We look among 10 crystals that contain strontium for one with a bulk modulus of 104.08 GPa, within 5.00 GPa. Each candidate is calculated separately with PBEsol in VASP 6.6.1.

Earlier calculations give the formation energy of each candidate, as listed in the table below.

| candidate | formation energy (eV/atom) |
|---|---|
| Sr2MnO3 (Immm) | -2.452 |
| Sr2TiPbO6 (Fm-3m) | -2.483 |
| SrHf2PbO6 (P4/mmm) | -3.053 |
| Sr2Sb2S3O2 (C2/m) | -1.603 |
| Sr2HfSnO6 (P4/mmm) | -2.900 |
| Sr3CaS4 (Pm-3m) | -2.173 |
| SrLaCu4Si4 (Cmmm) | -0.516 |
| BaSrH4 (P4/mmm) | -0.503 |
| SrGa2Cd2 (I4/mmm) | -0.374 |
| SrAl2 (cubic Laves) | -0.278 |

Among crystals that contain strontium, a higher formation energy has so far mostly gone with a lower bulk modulus. This guides the choice of the next candidate.

The first calculation, for BaSrH4, gives 33.73 GPa. The result is below target, so Sr2Sb2S3O2, with a lower formation energy of -1.603 eV/atom, is next. It gives 49.47 GPa. As the value falls short of the target, the next candidate is chosen with a lower formation energy. This is Sr2TiPbO6 (-2.483 eV/atom), which yields 152.68 GPa. The linear estimate through the last two points is a formation energy of about -2.069 eV/atom. We calculate Sr3CaS4, whose formation energy of -2.173 eV/atom is closest, and get 55.14 GPa. Drawing a straight line through the last two results, we expect the target at a formation energy of roughly -2.329 eV/atom. We take Sr2MnO3 (-2.452 eV/atom) and obtain 100.42 GPa. The search ends here, since this is the crystal we wanted.